Search among crystals of space group R-3m that contain copper for a specified bulk modulus

Using MACE 0.3.16 with MACE-MPA-0, 11 crystals of space group R-3m that contain copper are screened one at a time for a bulk modulus of 88 GPa, within 4 GPa. Below are the candidates with their volume per atom, obtained in earlier calculations.

```
candidate,volume per atom (Å³)
CoCuS2,16.01
ScAl3Cu2O8,10.29
Sc4Cu3AgO8,13.41
LuYCu6,16.97
Al4Cu,15.41
Al3Cu4,13.76
Cu4Pt,12.99
NaCu3O2,14.78
CoCu,11.45
Cu3Rh,12.81
CuRu,13.16
```

Within crystals of space group R-3m that contain copper, the volume per atom and the bulk modulus have tended to move in opposite directions: those with a larger volume per atom mostly have a lower bulk modulus. This informs the choice.

Run 1: LuYCu6, with 79 GPa. Since the result falls short, CoCuS2 is chosen for its smaller volume per atom of 16.01 Å³. Result: 81 GPa. The next choice follows a straight line through the last two results, which reaches the target at a volume per atom near 12.65 Å³. Nearest remaining is Cu3Rh (12.81 Å³), with 152 GPa. Drawing a straight line through the last two points places the target near a volume per atom of 15.69 Å³. Al4Cu (15.41 Å³) is nearest among those left and gives 86 GPa. Target of 88 GPa met. This crystal is the one the search was after.